Looking for a target maximum zone-centre phonon frequency without LO shift among crystals that contain tin

So we have 17 crystals that contain tin to pick from. Target maximum zone-centre phonon frequency without LO shift: 303.3 cm⁻¹, tolerance 30.0 cm⁻¹. Calculations are PET-OMAD-S in UPET, one crystal at a time.

For each candidate we already know the mean atomic mass. Here it is:

| candidate | structure | mean atomic mass (u) |
|---|---|---|
| CaSnBN | P4/nmm | 46 |
| Si4GeSn | I-4m2 | 51 |
| SnN3 | R-3m | 40 |
| Zn2GeSnO6 | R3 | 42 |
| LiMgAgSn | F-43m | 64 |
| Nb2Ge2SnC | I-4m2 | 77 |
| Ag3Hg3Sn2 | Pmm2 | 145 |
| Si3Ge2SnC2 | P3m1 | 47 |
| Si4SnC5 | P3m1 | 29 |
| GeSn2Pb | P3m1 | 129 |
| Ge2Sn | I4_1/amd | 88 |
| Si4Ge5Sn | Imm2 | 59 |
| MgAgSn | half-Heusler | 84 |
| Si3Sn7 | Imm2 | 92 |
| Y3Mg2Sn | P-3m1 | 72 |
| Li2WSnO6 | P4/m | 41 |
| Y3Sn6N11 | P4bm | 57 |

Here is a useful trend. Among crystals that contain tin, when the mean atomic mass is higher, the maximum zone-centre phonon frequency without LO shift is mostly lower. Earlier results show this. We follow it. Let's begin with Li2WSnO6. We get 859.6 cm⁻¹. That's above the target. We go for a higher mean atomic mass: Si3Sn7, with 92 u. Result: 321.2 cm⁻¹. Good. This is the crystal we wanted.